We searched for the share of Te replaced by As that brought the lattice parameter c of ZnCdTe2 (P3m1) to 7.3851 Å, within 0.0070 Å, using SevenNet-l3i5 calculations performed with SevenNet 0.13.0. The grid of settings comprised 0, 5.56, 12.5 and 25 % only.

The initial setting was 25 %, giving 7.3340 Å.

A value that was too low came from the first run, which used an extreme setting. The remaining settings all lay on one side, so 12.5 % was taken next, with a result of 7.3815 Å.

With this result inside the tolerance, the search ended.